Runs with PET-MAD-S 1.6 in UPET are to find the pressure at which the density of Nb2WMo (Pmm2) is 12.250 g/cm³, within 0.050 g/cm³. Runs are possible only at 0, 4, 8, 12 and 16 GPa.

First run at 0 GPa: 11.412 g/cm³. Value too low. Because pressure raises the density, the search moves to 8 GPa. Result: 11.985 g/cm³. The last two points, joined by a straight line, give about 11.7 GPa. Closest available is 12 GPa, giving 12.248 g/cm³. That meets the target of 12.250 g/cm³ within tolerance after three runs. Search complete.